The question is at what pressure the mean nearest-neighbour distance of TiAl3 (I4/mmm) reaches 2.69 Å, to within 0.01 Å. It is answered by calculations with PBE in CP2K. Worth bearing in mind that runs are limited to 0, 3, 6 and 9 GPa.

A first calculation at 0 GPa comes out at 2.72 Å.

Because pressure usually brings the atoms closer together, and the current value is too high, 3 GPa is the setting to try next. It gives 2.69 Å.

This meets the target of 2.69 Å to within the tolerance, and the search ends.